Target: a density of 9.004 g/cm³ ± 0.004 g/cm³ for Co2Ni3Cu2 (Cm), by adjusting the strain along [001] under uniaxial stress. Calculations: PET-OMat-S, UPET. Settings available for runs: -1.6, -0.8, 0, +0.8 and +1.6 %. Intermediate values are not covered.

We start at -0.8 % and obtain 9.044 g/cm³. Stretching a crystal usually lowers its density. With the value so far too high, the search continues at +0.8 %, which yields 9.003 g/cm³. This meets the target of 9.004 g/cm³ within tolerance, and the search ends after two runs in total. An interpolation between the runs puts the exact value of 9.004 g/cm³ at about +0.761 %.